Screening crystals that contain lanthanum for a target volume per atom

This study searches among 13 crystals that contain lanthanum for one with a volume per atom of 23.659 Å³, to within 0.600 Å³, calculating candidates one by one with PBEsol in the unnamed plane-wave code. The mean atomic mass is already known for each candidate and is listed in the following table.

\begin{tabular}{lrr}
\hline
candidate & structure & mean atomic mass (u) \\
\hline
LaY3Al4O12 & Im-3m & 35.28 \\
LaNiBP & P4/nmm & 59.85 \\
LaNdS2 & P4/mmm & 86.82 \\
LaB6 & Pm-3m & 29.11 \\
LaNbPb2O6 & Fm-3m & 74.22 \\
LaTbFe3Co & R3m & 87.38 \\
LaAl & CsCl type & 82.95 \\
LaNi2Si2 & I4/mmm & 62.49 \\
LaLuSc2O6 & R32 & 49.98 \\
LaCrAsO & P4/nmm & 70.46 \\
LaGdCuO4 & I4mm & 60.53 \\
La2Sn2O7 & Fd-3m & 57.02 \\
La2ZnAg2Sn & Pc & 112.94 \\
\hline
\end{tabular}

Earlier results for crystals that contain lanthanum show that those with a higher mean atomic mass mostly have a larger volume per atom. This trend guides the choice of the next candidate. The search starts with LaCrAsO. Its calculated volume per atom is 17.808 Å³. The result lies below the target, so the next choice is LaTbFe3Co, with a higher mean atomic mass of 87.38 u. This gives 15.303 Å³. Against the rule of thumb, LaTbFe3Co gave a value further from the target. The mean atomic mass alone does not decide the outcome, and the search goes on. Since the last result is too low, La2ZnAg2Sn is chosen next for its higher mean atomic mass of 112.94 u. The calculation gives 23.983 Å³. This is the crystal the search was looking for, so no further candidates need to be checked.